The aim here is to find the strain along [1-100] under uniaxial stress at which WMoC (P3m1) has a mean nearest-neighbour distance of 2.086 Å, give or take 0.002 Å, using calculations with PET-OMat-S in UPET 0.3.1. The calculations can only be run at a fixed set of settings, however: -4.5, -3, -1.5 and 0 %.

We begin at 0 %, which yields 2.121 Å. At this point the value is too high. It is well established that stretching a crystal usually moves its atoms apart, so −3 % is the sensible next step. It gives 2.096 Å.

A straight line through the last two runs reaches the target at about −4.2 %. The nearest available setting is −4.5 %, which gives 2.087 Å. That lies within the tolerance, and no further runs are needed.